**Share of Rb replaced by Cs as a control parameter for the mean nearest-neighbour distance of RbAsO2 (Pbcm)**

This section describes a search for the share of Rb replaced by Cs that brings the mean nearest-neighbour distance of RbAsO2 (Pbcm) to 2.047 Å, with a tolerance of 0.002 Å. All runs use r2SCAN in VASP. Only the settings 0, 25, 50, 75 and 100 % are available for runs.

Starting at 100 %, the first result is 2.055 Å.

The first run was made at the extreme setting of the range, and the value obtained there was too high. Only settings on one side remain, so 50 % is run next. It gives 2.041 Å.

The last two runs are joined by a straight line, which meets the target at roughly 71 %. A run at 75 %, the nearest available setting, yields 2.047 Å.

The search is complete after three runs: the setting 75 % gives 2.047 Å, which meets the target of 2.047 Å.